At which strain along [001] under uniaxial stress does the transverse strain of Ba3ZrTi2O9 (Pmm2) reach 0.34 %, within 0.04 %? Runs with PBEsol in VASP 6.6.1 answer this. The choice is limited to -2, -1, +1 and +2 %, since calculations are possible at these settings and at no others.

The search begins at +2 %, with a result of -0.42 %.

It is known that a crystal that is stretched in one direction usually shrinks across it. Because the current value is too low, the next run used -1 % and obtained 0.22 %.

By a straight line through the last two runs, the target lies at about -1.6 %. Taking the nearest setting, -2 %, the result is 0.44 %.

Between the adjacent settings -2 % and -1 % the result crosses 0.34 %, but neither lands within the tolerance, so no available setting fits. The nearest result is 0.44 %, from -2 %. A straight line through both results meets the target at roughly -1.5 %.